# Crystals of space group Cm: search for a crystal with the required effective hole mass

Among 11 crystals of space group Cm, a crystal with an effective hole mass of 0.25 mₑ (tolerance 0.03 mₑ) was sought. Each candidate was calculated in turn with LDA in SIESTA 5.4.2. The crystal structures had been relaxed with r2SCAN+D3(BJ) beforehand.

Values of minimum direct gap for all candidates, taken from previous calculations, were as follows.

| candidate | minimum direct gap (eV) |
|---|---|
| Ga3In3Te2Se4 | 0.388 |
| Zr2Hf3SeS9 | 0.808 |
| Ga2InSe3 | 0.481 |
| WMoSeS3 | 1.646 |
| Mo4Se3S5 | 1.392 |
| W5Se4S6 | 1.386 |
| ZrHf2Se4S2 | 0.704 |
| ZnCdBr2Cl2 | 3.269 |
| SnSeS | 0.698 |
| Ga2TeSe | 0.973 |
| MgSn5O6 | 1.282 |

For crystals of space group Cm, earlier results indicated that the effective hole mass was mostly larger where the minimum direct gap was larger. The search made use of this.

Run one was done for MgSn5O6 and gave 0.85 mₑ.

To bring the value down, a smaller minimum direct gap was needed. Ga3In3Te2Se4, at 0.388 eV, was calculated and returned 0.16 mₑ.

Drawing a straight line through the last two points gave a minimum direct gap of about 0.505 eV. Ga2InSe3, with 0.481 eV, was nearest among those left and yielded 0.16 mₑ.

To bring the value up, a larger minimum direct gap was needed. ZrHf2Se4S2, at 0.704 eV, was calculated and returned 0.27 mₑ.

The result met the target of 0.25 mₑ within the tolerance, so this was the crystal being sought.